## Screening of films that contain aluminium by minimum direct gap

Among 8 films that contain aluminium, the one with a minimum direct gap of 1.37 eV, within 0.05 eV, was sought. The minimum direct gap was calculated for one candidate at a time with PBE in VASP. Values of the mean nearest-neighbour distance, obtained in earlier calculations, are available for all candidates and are listed below.

\begin{tabular}{lrrr}
\hline
candidate & crystal structure & film & mean nearest-neighbour distance (Å) \\
\hline
AlSb(11-20) & wurtzite & 8.8 Å & 2.67 \\
Ga3AlN4(010) & Cm & 8.0 Å & 1.89 \\
Al4SbAs2P(11-20) & P3m1 & 10.2 Å & 2.45 \\
Al5GaN6(10-10) & P31m & 9.4 Å & 1.86 \\
Al4Sb2AsP(11-20) & R3m & 10.5 Å & 2.50 \\
AlGaO3(11-20) & R3c & 9.9 Å & 1.87 \\
Al4GaP5(11-20) & R3m & 5.8 Å & 2.35 \\
Al5B5P2N8(11-20) & – & 7 Å, P at the surface & 1.65 \\
\hline
\end{tabular}

In the search, use was made of the tendency, seen in earlier results for films that contain aluminium, of a larger mean nearest-neighbour distance to go mostly with a smaller minimum direct gap.

For Al5GaN6(10-10), the first candidate, the calculation gave 2.75 eV. The target having been exceeded, AlSb(11-20) was chosen for its larger mean nearest-neighbour distance of 2.67 Å. Its calculation gave 1.35 eV. This crystal was therefore identified as the one sought, after two runs.